At which biaxial strain in its plane does the electron affinity of MnCu2Br6 (single layer) reach 5.937 eV, within 0.006 eV? We answer this with PBE calculations in VASP 6.6.1. No setting other than 0, +0.75, +1.5 and +3 % can be sampled.

The first run, at 0 %, gives 5.907 eV. The first run used a setting at one end of the available range and gave a value below the target, so only settings on one side remain. The next run, at +1.5 %, gives 5.969 eV. The last two results, joined by a straight line, meet the target at roughly +0.73 %. At +0.75 %, the nearest setting, the calculation yields 5.937 eV. This lies within the tolerance, and the search ends after three runs.

The complete sequence of runs is given in the table below.

```
strain (%)  electron affinity (eV)
0                            5.907
1.5                          5.969
0.75                         5.937
```